**Finding the right strain along [001] under uniaxial stress for the volume per atom of Zr2HfTiO8 (I-4)**

This search looks for the strain along [001] under uniaxial stress that gives Zr2HfTiO8 (I-4) a volume per atom of 10.91 Å³, within 0.01 Å³. Each run is a calculation with PBEsol in VASP 6.6.1. The calculations could be run only at 0, +1, +2 and +3 %.

The first run, at 0 %, gives 10.84 Å³. A known effect guides the next step: stretching a crystal usually gives it more volume. The value so far is too low. So the search moves to +2 %. That run gives 10.98 Å³. A linear estimate from the last two runs puts the target near +1.0 %. We run at +1 %, the nearest setting. The result is 10.91 Å³. This meets the target closely enough, and the search ends.

For reference, the following table collects each run from the text in its original order.

| strain (%) | volume per atom (Å³) |
|---|---|
| 0 | 10.84 |
| 2 | 10.98 |
| 1 | 10.91 |